Finding the right pressure for a chosen mean nearest-neighbour distance in Rb2VAsP (Immm)

The question here is which pressure brings the mean nearest-neighbour distance of Rb2VAsP (Immm) to 2.71 Å, within 0.01 Å. We answer it with PBEsol calculations in VASP. The choice is limited to the settings that can actually be calculated, namely 0, 1.5, 3 and 4.5 GPa.

We start at 0 GPa and get 2.75 Å.

Physics gives a clear hint here, since pressure usually brings the atoms closer together. As the value so far is too high, the next step is 1.5 GPa, which yields 2.73 Å.

On a straight line through the last two points, the target sits at about 3.0 GPa. The closest setting available is 3 GPa, with a result of 2.71 Å.

With this result inside the tolerance, the search is complete after three runs.

The table below lists every run described above, in the order in which they were made.

| pressure (GPa) | mean nearest-neighbour distance (Å) |
|---|---|
| 0 | 2.75 |
| 1.5 | 2.73 |
| 3 | 2.71 |